I went looking among 13 films that contain aluminium for one with an electron affinity of 3.695 eV (tolerance 0.050 eV), running VASP with HSE06 on one candidate after another. I should mention that the geometries were relaxed beforehand with r2SCAN.

From earlier calculations, the band gap of each candidate is already known:

| candidate | crystal structure | film | band gap (eV) |
|---|---|---|---|
| Al4GaAsP4(11-20) | R3m | 5.8 Å | 1.10 |
| GaAlAs2(11-20) | R3m | 4.0 Å | 2.48 |
| Al2GaInSb4(010) | Cm | 4.4 Å | 1.83 |
| SrAlSnH(11-20) | P3m1 | 4.5 Å | 0.75 |
| Al5As3P2(100) | I-4m2 | 4.0 Å | 2.83 |
| Al7Sb2As5(110) | – | 14 Å, Sb at the surface | 0.99 |
| AlIn2Sb3(100) | I-4m2 | 6.8 Å | 0.67 |
| AlGa3InP5(11-20) | R3m | 7.8 Å | 2.01 |
| Al2InSb3(100) | I-4m2 | 6.7 Å | 0.63 |
| LuScAlN3(010) | Imm2 | 9.0 Å | 1.82 |
| Al3BiSbAs(11-20) | P3m1 | 4.3 Å | 2.15 |
| Al3SbAs2(11-20) | P3m1 | 8.3 Å | 1.60 |
| AlGa4Sb5(100) | Imm2 | 8.7 Å | 1.28 |

I chose with one rule in mind: for films that contain aluminium, earlier results show the band gap and the electron affinity mostly move in opposite directions, so a larger band gap points to a smaller electron affinity.

1. The first crystal I calculated was Al4GaAsP4(11-20), which gave 4.874 eV.
2. That was too high. I tried GaAlAs2(11-20) next, with a band gap of 2.48 eV, which is larger, and found 3.420 eV.
3. Following a straight line through the last two results, the target lies at a band gap of about 2.22 eV. The nearest crystal left is Al3BiSbAs(11-20) (2.15 eV), and its result was 3.384 eV.
4. Al3BiSbAs(11-20) moved the result away from the target despite its band gap, which shows that band gap isn't the whole story. The search went on from there. As the last result was too low, the search moved to a smaller band gap and took LuScAlN3(010) (1.82 eV), giving 2.357 eV.
5. This didn't follow the rule: LuScAlN3(010) took me further from the target. Evidently band gap doesn't decide everything, so I continued. As the last result was too low, the search moved to a smaller band gap and took AlGa4Sb5(100) (1.28 eV), giving 3.726 eV.

So this one fits, and I did not need to look further.